A crystal of specified elastic constant C13 from crystals of space group P4/mmm that contain oxygen

Target: an elastic constant C13 of 104 GPa within 3 GPa, among 16 crystals of space group P4/mmm that contain oxygen. Each candidate is calculated in turn with rigid-ion Morse in LAMMPS. For each candidate, the volume per atom from earlier calculations is as follows.

```
candidate,volume per atom (Å³)
Ba3TiSn2O9,13.6
Ba2ZrTiO6,13.8
BaZrFe2O6,11.5
Sr2ZrTiO6,13.2
CaZr2ZnO6,14.0
MgCo3O4,9.5
SrMgO2,14.0
SrZnO2,13.9
Ba2SrZr3O9,14.6
Ba2TiSnO6,13.4
Mg2ZrTiO6,12.7
BaSrZr2O6,14.6
Ba3Zr2TiO9,14.2
BaSrTiSnO6,13.1
BaCaSn2O6,13.5
BaCaZr2O6,14.4
```

For crystals of space group P4/mmm that contain oxygen, earlier results link a larger volume per atom mostly to a lower elastic constant C13. The search uses this to choose candidates. The first candidate is BaCaZr2O6, with an elastic constant C13 of 73 GPa. To bring the value up, Mg2ZrTiO6 with a smaller volume per atom (12.7 Å³) is calculated next: 80 GPa. Since the value is too low, the search moves to a smaller volume per atom: BaZrFe2O6 (11.5 Å³), giving 98 GPa. This is too low, so a crystal with a smaller volume per atom comes next: MgCo3O4, with 9.5 Å³. It gives 107 GPa. With the result inside the tolerance of the target, this crystal is the one sought. The search took four runs.